The task is to find the strain along [111] under uniaxial stress at which the transverse strain of Cs2SeBr6 (Fm-3m) reaches -0.49 %, within 0.06 %. Calculations with MACE-MPA-0+D3(BJ) in MACE 0.3.16 answer this. Calculations are available only at -2.4, -1.2, +1.2 and +2.4 %.

The search starts at -1.2 %. The result is 0.29 %.

A result that is too high calls for a change of setting. The change is chosen because a crystal that is stretched in one direction usually shrinks across it. +2.4 % is taken next. It yields -0.48 %. This value is close enough to the target. The search is complete.